Locating the target density in a screen of crystals that contain zinc

The task is to find, among 11 crystals that contain zinc, one with a density of 4.40 g/cm³ within 0.20 g/cm³. The density is calculated with PBE in VASP, candidate by candidate. For guidance, the table gives the mean atomic mass of every candidate, already known.

| candidate | structure | mean atomic mass (u) |
|---|---|---|
| CaZn2Sb2 | P-3m1 | 82.9 |
| ZnBe3Se4 | F-43m | 51.0 |
| ZnBi3 | P6_3/mmc | 173.1 |
| ZnTl2 | P4/nmm | 158.0 |
| HfZnN | P6_3/mmc | 86.0 |
| Zn9BeCd2S12 | Cm | 50.3 |
| MgZn3Te4 | C2 | 91.4 |
| Zr3ZnN2 | P-62m | 61.2 |
| Zn2CdSe3 | P-4m2 | 80.0 |
| ZnSiP2 | C2/c | 38.9 |
| Zn4SeS3 | Cmm2 | 54.6 |

Earlier results show that for crystals that contain zinc the mean atomic mass and the density mostly rise together: a higher mean atomic mass, a higher density. The choice follows this rule. The first calculation, for ZnBi3, gives 10.02 g/cm³. Since the value is too high, we pick Zr3ZnN2, whose mean atomic mass is lower at 61.2 u. The result is 6.37 g/cm³. Above target. The next candidate, ZnSiP2, has a lower mean atomic mass of 38.9 u and gives 3.74 g/cm³. Linear estimate from the last two results: mean atomic mass about 44.5 u. Nearest remaining: Zn9BeCd2S12, with 50.3 u, giving 4.06 g/cm³. The last two results, joined by a straight line, point to a mean atomic mass near 62.4 u. Among those left, Zn4SeS3 at 54.6 u is closest, and it gives 4.31 g/cm³. With the target, 4.40 g/cm³, met, this is the crystal sought. The search ends after five runs.